**Finding a crystal with the wanted Debye temperature among crystals of the Cu3Au type**

Which of 15 crystals of the Cu3Au type has a Debye temperature of 420.7 K, within 10.0 K? We calculate the Debye temperature one candidate at a time with PET-OMAD-S in UPET.

The following table gives the mean nearest-neighbour distance of the candidates, taken from earlier calculations.

| candidate | mean nearest-neighbour distance (Å) |
|---|---|
| NbIr3 | 2.746 |
| TaIr3 | 2.745 |
| SrPb3 | 3.496 |
| TaCo3 | 2.537 |
| AgMo3 | 2.791 |
| TaRu3 | 2.723 |
| Pd3Pb | 2.856 |
| Pt3Rh | 2.744 |
| LaY3 | 3.560 |
| HfRh3 | 2.751 |
| Ni3Si | 2.448 |
| ZnPt3 | 2.738 |
| MgAu3 | 2.874 |
| NbRh3 | 2.718 |
| TaRh3 | 2.718 |

Earlier results for crystals of the Cu3Au type suggest a rule of thumb. If the mean nearest-neighbour distance is larger, the Debye temperature is mostly lower, and this steers the search.

1. We begin with HfRh3 and obtain a Debye temperature of 381.2 K.
2. Too low, so we pick NbRh3, with a smaller mean nearest-neighbour distance of 2.718 Å, and get 480.9 K.
3. We need a lower result, so we take NbIr3, with a larger mean nearest-neighbour distance of 2.746 Å. The calculation gives 428.3 K.

So this crystal is the one we look for, found after three runs.